At which share of Rh replaced by Ag does the density of states near the Fermi level of Rh (fcc) reach 0.491 states/eV per atom, within 0.090 states/eV per atom? We answer this with PBEsol calculations in VASP 6.6.1. Calculations exist for 0, 50, 75 and 100 % and for no other settings.

A first calculation at 0 % returns 1.349 states/eV per atom.

The first run used an end setting and gave a value that was too high. Only settings on one side remain. The next is 75 %, which gives 0.735 states/eV per atom.

The last step went the right way but not far enough. The next run, at 100 %, gives 0.277 states/eV per atom.

Between 75 % and 100 % there is no further setting to try. Their results enclose the target of 0.491 states/eV per atom, yet neither meets the tolerance. The best is 100 %, at 0.277 states/eV per atom. A linear estimate puts the target at about 88 %.